We look for the biaxial strain in the (0001) plane at which the in-plane stress of AlIn3O6 (R3) reaches -5.75 GPa within 0.60 GPa, and answer this with SevenNet-l3i5 calculations in SevenNet 0.13.0. Only the settings -1.6, -0.8, +0.8 and +1.6 % are open to calculation.

At +0.8 %, the first run yields 2.89 GPa. The current result is too high. It is known that more stretching needs more tensile stress. The search accordingly steps to -0.8 %, where the value becomes -2.71 GPa.

A straight line through the two latest results crosses the target near -1.67 %. We therefore calculate at -1.6 %, the nearest setting, and get -5.68 GPa. With this value inside the tolerance, no further run is needed.